Screening films that contain indium for a specified surface energy

Calculations with PET-MAD-S 1.6 in UPET were used to find, among 15 films that contain indium, one whose surface energy is 1.11 J/m², within 0.06 J/m². One candidate was calculated at a time.

Listed below is the mean nearest-neighbour distance of each candidate, taken from earlier calculations.

| candidate | crystal structure | film | mean nearest-neighbour distance (Å) |
|---|---|---|---|
| MgIn(110) | P4/mmm | 4.6 Å | 3.1478 |
| YInN2(001) | I4_1/amd | 11.6 Å | 2.3060 |
| InAlN2(100) | Pmn2_1 | 9.9 Å | 1.9135 |
| Al3In2As2P3(11-20) | R3m | 6.1 Å | 2.3926 |
| Ga2InSb2P(11-20) | P3m1 | 6.5 Å | 2.5302 |
| Al3In2SbAs4(11-20) | R3m | 8.4 Å | 2.4959 |
| InAgSe2(100) | P4/nmm | 3.9 Å | 2.5612 |
| Ga2InN3(10-10) | P-3m1 | 5.3 Å | 1.9011 |
| GaIn2Sb3(010) | Imm2 | 20.3 Å | 2.7220 |
| ScInN2(010) | Pmmn | 6.9 Å | 2.2477 |
| GaIn2AsN2(11-20) | P3m1 | 5.4 Å | 2.0974 |
| InN(11-20) | wurtzite | 8.8 Å | 2.1129 |
| InAs(110) | zinc blende | 8.5 Å | 2.6205 |
| InBSbN(11-20) | R3m | 9.0 Å | 1.8403 |
| InAuTe2(11-20) | P3m1 | 4.5 Å | 2.6792 |

Earlier results for films that contain indium show that those with a larger mean nearest-neighbour distance mostly have a lower surface energy, and this was used to guide the choice of candidates.

1. A value of 1.62 J/m² was obtained for InAlN2(100), the first candidate.
2. Too high a result was obtained, and the next candidate, ScInN2(010), was picked for its larger mean nearest-neighbour distance of 2.2477 Å. Its result is 1.13 J/m².

This agrees with the target of 1.11 J/m² within the tolerance, and the search was concluded with this crystal. In total, two runs were made.